We sought, among 11 single layers, a crystal with an electron affinity of 3.722 eV to within 0.050 eV. Candidates were calculated one after another with PBE+D3 using Quantum ESPRESSO. The structures entering these calculations had been optimized with PBE+D3(BJ). As a starting point, the table below lists the band gap of each candidate as obtained in earlier calculations.

```
candidate  band gap (eV)
BiSbTeSe2            0.9
Sb2TeSe2             0.9
InS                  1.9
Bi2Te2Se             0.9
MgZnCl4              4.6
Bi2Te2S              1.0
CaHBr                4.2
BiSbTe3              0.8
SnSe2                0.8
ZnCdCl4              4.1
InSe                 1.6
```

Earlier results establish a tendency within single layers: those with a larger band gap mostly have a smaller electron affinity. The candidates were chosen with this in mind.

The first candidate, MgZnCl4, gives an electron affinity of 3.324 eV. The value lies below the target. The next candidate, ZnCdCl4, has a smaller band gap of 4.1 eV and gives 3.751 eV. The result lies within the tolerance, and this crystal is therefore the one sought.